Finding the pressure that gives TaAlGe2O6 (P4/mmm) a chosen lattice parameter a

The aim here is a lattice parameter a of 3.804 Å for TaAlGe2O6 (P4/mmm), to within 0.005 Å, by adjusting the pressure. Each trial is a calculation with PBEsol in VASP 6.6.1. It helps to keep in mind that the calculations cover just 0, 5, 10 and 20 GPa, and nothing beyond these settings.

A first calculation at 0 GPa yields 3.861 Å. The value so far is too high. Since pressure usually shortens the lattice parameters, the next setting to try is 10 GPa, on the side this points to. It gives 3.807 Å. That result lies within the tolerance, and the search ends here, after two runs.